## Finding the biaxial strain in the (001) plane that gives Mg5ZnO6 (C2/m) a desired volume per atom

We want to find the biaxial strain in the (001) plane at which Mg5ZnO6 (C2/m) has a volume per atom of 9.21 Å³, to within 0.03 Å³, using rigid-ion Morse calculations in LAMMPS. Calculations are available only at the following settings: -2, -1, 0, +1 and +2 %.

The first run, at −1 %, gives 9.32 Å³. With the result too high, we can rely on a simple physical fact: stretching a crystal usually gives it more volume. The setting that this suggests next is −2 %, and it gives 9.20 Å³. This is within the tolerance, so the search ends here after two runs.